For AlGa2In2P5 (R3m), the question was at which pressure its lattice parameter c would equal 49.3657 Å, within 0.0200 Å. It was answered with GFN1-xTB calculations run in tblite. No runs were possible at settings other than 0, 0.5, 1 and 1.5 GPa.

A first run was made at 0 GPa, giving 49.6681 Å. At this point the result was too high. It is known that pressure usually shortens the lattice parameters, so the search moved to 0.5 GPa. This gave 49.5651 Å.

The straight line through the two latest points met the target at about 1.47 GPa. At 1.5 GPa, the nearest available setting, the result was 49.3599 Å. This met the target within the tolerance. In all, three runs were made.